The question is which of 16 films that contain aluminium has a work function of 4.116 eV, within 0.040 eV. I calculate the work function for one candidate at a time with PBEsol in GPAW.

From earlier calculations I already have the mean nearest-neighbour distance for every candidate:

<table>
<tr><th>candidate</th><th>crystal structure</th><th>film</th><th>mean nearest-neighbour distance (Å)</th></tr>
<tr><td>AlAs(001)</td><td>rock salt</td><td>13.1 Å</td><td>2.583</td></tr>
<tr><td>Ti2NbAl3(10-10)</td><td>P-3m1</td><td>15.6 Å</td><td>2.656</td></tr>
<tr><td>ScAl(110)</td><td>CsCl type</td><td>21.3 Å</td><td>2.889</td></tr>
<tr><td>Y2AlSi2(100)</td><td>Immm</td><td>6.1 Å</td><td>2.668</td></tr>
<tr><td>Al2Ga13W6(100)</td><td>–</td><td>14 Å, Al at the surface</td><td>2.635</td></tr>
<tr><td>Ti3Al2(0001)</td><td>–</td><td>12 Å, Al at the surface</td><td>2.827</td></tr>
<tr><td>TiAlSi(001)</td><td>–</td><td>7 Å, Al at the surface</td><td>2.538</td></tr>
<tr><td>Sc2ZnAl(110)</td><td>Heusler</td><td>7.1 Å</td><td>2.837</td></tr>
<tr><td>MnAlFe2(110)</td><td>Heusler</td><td>7.9 Å</td><td>2.394</td></tr>
<tr><td>V2ZnAl(110)</td><td>P4/mmm</td><td>7.3 Å</td><td>2.541</td></tr>
<tr><td>AlPt4Si3(100)</td><td>–</td><td>11 Å, Al at the surface</td><td>2.414</td></tr>
<tr><td>Li3Al2(10-11)</td><td>–</td><td>11 Å, Li at the surface</td><td>2.726</td></tr>
<tr><td>AlCu(10-10)</td><td>R-3m</td><td>4.8 Å</td><td>2.468</td></tr>
<tr><td>Al2CuPt(100)</td><td>P2_1</td><td>14.2 Å</td><td>2.490</td></tr>
<tr><td>AlInCu3(001)</td><td>–</td><td>10 Å, In at the surface</td><td>2.488</td></tr>
<tr><td>Al4Ga5In(10-10)</td><td>–</td><td>8 Å, In at the surface</td><td>2.791</td></tr>
</table>

In earlier results for films that contain aluminium, the ones with a larger mean nearest-neighbour distance have mostly shown a smaller work function. This guides which candidate I try next.

Run 1: Al2Ga13W6(100), with a work function of 4.560 eV.

Since the result exceeds the target, I choose Al4Ga5In(10-10), with a larger mean nearest-neighbour distance of 2.791 Å. It yields 4.017 eV.

Drawing a straight line through the last two results gives a mean nearest-neighbour distance of about 2.763 Å for the target. Of those left, Li3Al2(10-11) is closest, at 2.726 Å. The result is 3.274 eV.

The result for Li3Al2(10-11) moved away from the target, against the rule of thumb. The mean nearest-neighbour distance is clearly not all that counts. I continue the search. With the result below the target, I go to a smaller mean nearest-neighbour distance and calculate Ti2NbAl3(10-10) (2.656 Å). It gives 4.090 eV.

This is the crystal sought. The search is complete.